Screening crystals that contain tantalum by density of states near the Fermi level

Among 13 crystals that contain tantalum, the aim is to find one with a density of states near the Fermi level of 0.868 states/eV per atom, within 0.030 states/eV per atom, by calculating the density of states near the Fermi level with optB88-vdW in SIESTA for one candidate after another. Prior to the calculations, r2SCAN was used to relax the crystal structures.

The table below lists the mean atomic mass, already known, for each candidate.

| candidate | mean atomic mass (u) |
|---|---|
| TaAlCu2 (P4/mmm) | 83.8 |
| Zr3TaC4 (Pm-3m) | 62.8 |
| Ta7Ir (Pm-3) | 182.4 |
| TaNbC (P3m1) | 95.3 |
| Ta3Nb2N5 (Amm2) | 79.9 |
| HfTaC (P3m1) | 123.8 |
| Ta2NbC3 (P-3m1) | 81.8 |
| TiTaSi (Ima2) | 85.6 |
| TaAlCu (Imma) | 90.5 |
| ZrTaC (P3m1) | 94.7 |
| Ta3WMo2 (P4/mmm) | 153.1 |
| TaNbSi (Ima2) | 100.6 |
| TaMoN (P4/nmm) | 97.0 |

For crystals that contain tantalum, earlier results indicate that the density of states near the Fermi level is mostly higher where the mean atomic mass is higher. The search uses this as a guide. To begin with, Ta3WMo2 is calculated and yields 0.666 states/eV per atom. The value falls short, so the choice falls on a higher mean atomic mass: Ta7Ir (182.4 u) yields 0.873 states/eV per atom. Since this is within the tolerance of the target value, this crystal is the one that was looked for, found after two runs.